# Mg (hcp): adjusting pressure to reach a given phonon-limited resistivity at 300 K

This entry determines, by PBEsol calculations in the unnamed plane-wave code, the pressure at which Mg (hcp) attains a phonon-limited resistivity at 300 K of 3.03 μΩ cm within 0.05 μΩ cm. Only the settings 0, 2, 4, 6 and 8 GPa are open to calculation.

The run at 2 GPa comes first and gives 3.45 μΩ cm. Too high. To find the direction I need a second point, and at 0 GPa I obtain 3.82 μΩ cm. The linear estimate through the last two points is 4.3 GPa. Taking the nearest available setting, 4 GPa, I obtain 3.19 μΩ cm. The last step went the right way but not far enough, so I go on to 6 GPa. It gives 3.01 μΩ cm. This meets the target of 3.03 μΩ cm within the tolerance, so no further run is needed.